## Finding a suitable mean nearest-neighbour distance among crystals that contain gallium

One by one, 14 crystals that contain gallium are calculated with r2SCAN in VASP, with the goal of finding a mean nearest-neighbour distance of 2.005 Å within 0.020 Å. The table below lists the mean atomic mass of each candidate, which is already known.

| candidate | structure | mean atomic mass (u) |
|---|---|---|
| Sc2Ga2InN5 | Immm | 41 |
| MgScGa | half-Heusler | 46 |
| GaAgHg2Se3S | Cm | 106 |
| YAlGaN3 | Imm2 | 38 |
| AlGa2Ag3S6 | P31m | 57 |
| ZnGa2S4 | I-4 | 48 |
| Ga3InP4 | I-42m | 56 |
| AlGa2SbAs2 | Imm2 | 73 |
| Y2AlGaO6 | R3 | 37 |
| Y3Ga2In3N8 | Cm | 54 |
| Li2Mn3GaO8 | R-3m | 27 |
| GaBPN | Pmc2_1 | 31 |
| Al2GaP2N | Imm2 | 33 |
| Ga2InN3 | C222 | 49 |

The choice of candidates is guided by earlier results for crystals that contain gallium, in which a higher mean atomic mass usually came with a larger mean nearest-neighbour distance.

The search starts with Sc2Ga2InN5, whose mean nearest-neighbour distance is found to be 2.168 Å. Being above the target, this result leads us to GaBPN, which has a lower mean atomic mass of 31 u. The calculation returns 1.798 Å. The last two results, joined by a straight line, point to a mean atomic mass of about 37 u. We take Y2AlGaO6, whose mean atomic mass of 37 u is closest, and obtain 2.006 Å. That crystal meets the target within the tolerance, so the search concludes here, having taken three runs.